### Which of the crystals that contain indium has the wanted formation energy

Question: which of the 13 crystals that contain indium reaches a formation energy of -0.89 eV/atom, within 0.04 eV/atom? It is answered by calculating one candidate at a time with r2SCAN in GPAW.

The mean atomic mass of each candidate is already known:

| candidate | mean atomic mass (u) |
|---|---|
| GaInSbAs (Ima2) | 95.31 |
| Ti4AlInN2 (P-3m1) | 45.16 |
| InAgSe2 (R-3m) | 95.16 |
| Ti4AlInN2 (P-6m2) | 45.16 |
| Al3Ga3In2As8 (C2) | 69.95 |
| In5Sb2As3 (C2) | 104.24 |
| MgInSiN3 (Cc) | 34.87 |
| Ga3InCd2S8 (C2) | 57.52 |
| Al2InAs2P (Imm2) | 58.27 |
| In2BiAs (P-4m2) | 128.39 |
| InSe (I4/mcm) | 96.90 |
| InAgS2 (I-42d) | 71.70 |
| AlGa2In2Sb5 (C222_1) | 100.49 |

Since earlier results for crystals that contain indium mostly pair a higher mean atomic mass with a higher formation energy, this trend directs the search.

For InAgSe2, the first candidate, the calculation gives -0.47 eV/atom. That is too high, so a crystal with a lower mean atomic mass comes next: Al2InAs2P, with a mean atomic mass of 58.27 u. It gives -0.56 eV/atom. Above the target: a lower mean atomic mass is needed, and MgInSiN3, at 34.87 u, gives -0.89 eV/atom. The search therefore ends here, after three runs, with the crystal that reaches -0.89 eV/atom.